Search among crystals that contain tellurium for a target bulk modulus

The bulk modulus is calculated with r2SCAN+rVV10 in VASP for one candidate at a time, until one of 12 crystals that contain tellurium gives 25.67 GPa within 1.00 GPa. Earlier calculations give the following values of formation energy for the candidates.

```
candidate,structure,formation energy (eV/atom)
PtTeSe,P3m1,-0.429
MoTe2,P6_3/mmc,-0.301
WMoTe4,P-6m2,-0.188
Cd3Te2Se,P-3m1,-0.456
WMoTe2S2,P-6m2,-0.483
GeTe,Pnma,-0.024
Ge3Te2Se,P3m1,-0.081
HgTe,wurtzite,-0.149
GeSnTeSe,Pm,-0.215
Pb3Te2Se,P-3m1,-0.550
PbTe,rock salt,-0.507
MgSnTe2,P4/mmm,-0.597
```

For crystals that contain tellurium, earlier calculations indicate that the bulk modulus is mostly lower where the formation energy is higher. Candidates are selected with this in mind.

A bulk modulus of 47.44 GPa is obtained for Pb3Te2Se, the first candidate. Too high. A higher formation energy is chosen next, that of HgTe (−0.149 eV/atom), which yields 42.32 GPa. The result is too high. GeTe, whose formation energy is higher at −0.024 eV/atom, follows and gives 25.60 GPa. This matches 25.67 GPa within the tolerance, so the search is concluded with this crystal.